Among 10 crystals that contain phosphorus, we look for a crystal whose minimum direct gap equals 1.6 eV within 0.1 eV. Each candidate is calculated in turn with GLLB-SC in GPAW 26.7.0. Before these calculations, the crystal structures are relaxed with PBE. Each candidate's mean atomic mass, known in advance, appears in the table below.

| candidate | structure | mean atomic mass (u) |
|---|---|---|
| Ga3As2P | P6_3mc | 65.0 |
| Cd4PTe2Br | Pmm2 | 102.0 |
| AlGa3In4As2P6 | Pm | 64.4 |
| Ga2AsP | R3m | 61.3 |
| Ga2InP3 | Cmc2_1 | 57.9 |
| Ga4SbAsP2 | Pmm2 | 67.2 |
| CuP2 | P2_1/c | 41.8 |
| Ga2AsP | Pmc2_1 | 61.3 |
| Al2SbP | R3m | 51.7 |
| Ga4As3P | Amm2 | 66.8 |

Earlier results for crystals that contain phosphorus show that those with a higher mean atomic mass mostly have a smaller minimum direct gap, and this trend guides the choice among the candidates.

For Ga2AsP (R3m), the first candidate, we obtain a minimum direct gap of 1.4 eV. This is too low, so we turn to a crystal with a lower mean atomic mass: Al2SbP, with 51.7 u, gives 1.2 eV. Here Al2SbP breaks the expected trend, ending further from the target, and mean atomic mass therefore cannot decide alone. The search continues. Being below the target, this points to a crystal with a lower mean atomic mass, and CuP2, at 41.8 u, yields 1.6 eV. This crystal is the one sought, and the search ends.